Here the minimum direct gap of W2MoO9 (Cmmm) should come out at 2.487 eV, within 0.005 eV. The unknown is the biaxial strain in the (010) plane. We search for it with HSE06@PBE runs in GPAW. The geometries come from an earlier relaxation with PBE. Runs are only possible at -1, 0, +1 and +2 %.

At 0 %, the starting point, the value is 2.564 eV.

That is too high. A second point is needed to see the trend. At +2 % the value is 2.488 eV. This meets the target of 2.487 eV. We stop here.